Reaching a target band gap in SrSe (rock salt) through the strain along [001] under uniaxial stress

Runs with PBEsol in Quantum ESPRESSO were used to locate the strain along [001] under uniaxial stress at which the band gap of SrSe (rock salt) equals 2.060 eV to within 0.005 eV. We can run the calculations at -2.4, -1.2, 0, +1.2 and +2.4 % and at no other setting.

A first calculation at −1.2 % returns 1.990 eV. This falls short of the target. A second run at 0 % is needed to see which way to move, and it gives 2.037 eV. That moved toward the target without reaching it, so the next run is at +1.2 %. It gives 2.047 eV. A linear estimate from the last two points puts the target near +2.8 %. The closest setting that can be run is +2.4 %, and it gives 2.059 eV. That meets the target within the tolerance, and the search ends there.

All runs mentioned so far are collected below in the order they were run.

```
strain (%)  band gap (eV)
−1.2                1.990
0                   2.037
1.2                 2.047
2.4                 2.059
```